Problem: at which biaxial strain in the (001) plane does the strain normal to the plane of Ni2SiGe (P2_1) reach 3.941 %, within 0.300 %? We answer this with MACE-MPA-0 calculations in MACE. Calculations are available only at the following settings: -2.4, -1.2, +1.2 and +2.4 %.

A first calculation at +2.4 % returns −2.720 %. The value so far is too low. Because a crystal that is stretched in a plane usually gets thinner across it, the next setting should lie on the side this indicates, so we try −1.2 %. It gives 1.800 %. Fitting a straight line to the last two results puts the target at roughly −2.9 %. Running at −2.4 %, the nearest setting, gives 4.051 %. With this result inside the tolerance, the search ends after three runs.